## BSb (zinc blende): adjusting share of Sb replaced by As to reach a given Young's modulus

At what share of Sb replaced by As does the Young's modulus of BSb (zinc blende) reach 293.7 GPa, within 5.0 GPa? We answer this with AM05 calculations in VASP. We can carry out calculations at 0, 25, 50, 75 and 100 %, and at no other settings.

At 0 % the result is 203.7 GPa. The opening run used the end setting and fell short. Only one side of the range is left to try, so the next run uses 50 %, giving 238.9 GPa. Since the last step did not go far enough, we went on to 100 %. It gives 295.5 GPa. Close enough to 293.7 GPa, so the search is complete. Interpolated between the runs, 98.4 % would give 293.7 GPa exactly.